For H3C5 (P2_1/c), the pressure is varied until the minimum direct gap reaches 4.327 eV, within 0.020 eV. Each value comes from PBE0-1/3 in the unnamed plane-wave code. Structures come from an earlier relaxation with HSE06+D3. Runs are restricted to 0, 2, 4 and 6 GPa, and no other settings can be requested.

A first run at 4 GPa yields 4.174 eV. That is too low, and one run does not show which way to go, so a second run is made at 0 GPa. It gives 4.519 eV.

A straight line through the last two runs reaches the target at about 2.2 GPa. The nearest available setting is 2 GPa, which gives 4.323 eV. This is within the tolerance, so the search ends.